Among 12 crystals that contain tungsten, one with an effective hole mass of 1.05 mₑ within 0.02 mₑ is sought. Candidates are calculated one after another using optB88-vdW in CP2K 2026.2. Each candidate's band gap has been determined in earlier calculations. The values are as follows.

| candidate | structure | band gap (eV) |
|---|---|---|
| WMo3S8 | Imm2 | 0.92 |
| W2Mo2TeSe7 | Pm | 0.87 |
| W3MoSe2S6 | P3m1 | 0.56 |
| W2Mo2Te5S3 | Pm | 0.53 |
| WMoS4 | Pmma | 0.90 |
| WSe2 | P6_3/mmc | 1.02 |
| WMoSeS3 | P3m1 | 0.88 |
| WMoTe2Se2 | P-6m2 | 0.59 |
| WMo3Te8 | Imm2 | 0.78 |
| WMoSe4 | Pmma | 0.92 |
| WMo3Se8 | Pmm2 | 0.90 |
| W3MoS8 | Imm2 | 0.96 |

For crystals that contain tungsten, previous results show a smaller effective hole mass in most cases where the band gap is larger. This relation directs the search.

1. The initial calculation, for WMo3Te8, yields 1.36 mₑ.
2. This is too high, so a crystal with a larger band gap is taken next: WMo3S8, whose band gap is 0.92 eV. It gives 0.77 mₑ.
3. A linear estimate from the last two results puts the target near a band gap of 0.85 eV. The nearest remaining candidate is W2Mo2TeSe7, at 0.87 eV, which yields 1.05 mₑ.

The result matches the target of 1.05 mₑ within the tolerance, so this is the crystal that was looked for.